The search concerned Al7As6P (R3m): at which biaxial strain in the (0001) plane would its minimum direct gap be 1.941 eV, within 0.020 eV? It was carried out with PBEsol in VASP. No settings other than -1, 0, +1 and +2 % could be used for the runs.

The search began at +1 %, where the value came out at 1.757 eV.
As the result lay below the target and the direction was not yet known, a second run was made at +2 %. This gave 1.534 eV.
By a linear estimate through the last two points, the target lay at about +0.2 %. At 0 %, the nearest setting that could be used, the result was 1.931 eV.
The result was therefore close enough to the target of 1.941 eV, and no further runs were made.